### Films with (010) faces that contain arsenic screened for work function

Which of 11 films with (010) faces that contain arsenic has a work function of 4.367 eV, within 0.030 eV? The work function is calculated with r2SCAN in VASP 6.6.1, one candidate at a time. The table lists the mean nearest-neighbour distance of each candidate from earlier calculations.

```
candidate,crystal structure,film,mean nearest-neighbour distance (Å)
MoAsP(010),Cmc2_1,5.7 Å,2.40
LaAsTe(010),Pnma,6.2 Å,2.91
TaNbAs4(010),Cm,5.1 Å,2.55
GaIn2Sb2As(010),Imm2,11.4 Å,2.78
B3SbAs2(010),Imm2,5.2 Å,2.10
TaAsO(010),P2_1/c,11.3 Å,2.16
TaNb3As2P2(010),Cm,6.8 Å,2.48
RuAs4(010),P2_1/c,7.6 Å,2.42
CuAsS(010),Pnma,3.8 Å,2.21
ZnAsS(010),Pnma,5.5 Å,2.33
TaNbAsP(010),Imm2,10.2 Å,2.52
```

For films with (010) faces that contain arsenic, mean nearest-neighbour distance and work function mostly move in opposite directions in earlier results. A larger mean nearest-neighbour distance thus points to a smaller work function. This rule is limited to films with (010) faces that contain arsenic.

1. The first candidate is TaNb3As2P2(010). Its work function comes out at 4.779 eV.
2. The result is above the target, so we pick a crystal with a larger mean nearest-neighbour distance. This is GaIn2Sb2As(010), with 2.78 Å. It yields 4.360 eV.

Its result lies within the tolerance of the target value, 4.367 eV. This crystal is the one sought.